The question is this. At which share of Ga replaced by B does the density of ScAlGa2N4 (P3m1) reach 4.19 g/cm³, within 0.10 g/cm³? Calculations with r2SCAN in the unnamed plane-wave code will answer it. Only the settings 0, 16.7, 66.7, 83.3 and 100 % can be computed. Values between them are not available.

We begin at 66.7 %. The result is 3.99 g/cm³.

The value is too low, but one run gives no direction. A further run at 16.7 % is needed. It yields 4.54 g/cm³.

No available setting meets the target. The results for 16.7 % and 66.7 % enclose 4.19 g/cm³, yet both fall outside the tolerance. Of these, 66.7 % comes nearest, with 3.99 g/cm³. Linear interpolation places the target at about 49 %.